**Finding the pressure that gives Zn2HgTe2Se (P3m1) the wanted maximum zone-centre phonon frequency without LO shift**

We look for the pressure at which Zn2HgTe2Se (P3m1) has a maximum zone-centre phonon frequency without LO shift of 201.37 cm⁻¹, within 1.00 cm⁻¹, and run PBEsol calculations in VASP 6.6.1 to find it. We can run the calculations only at 0, 2, 4 and 6 GPa.

At 0 GPa, the first calculation yields 191.67 cm⁻¹.

We begin at the edge of the range and get a value that is too low. This leaves one direction open, so we continue with 2 GPa and obtain 200.72 cm⁻¹.

This lies within the tolerance, so the search stops here after two runs.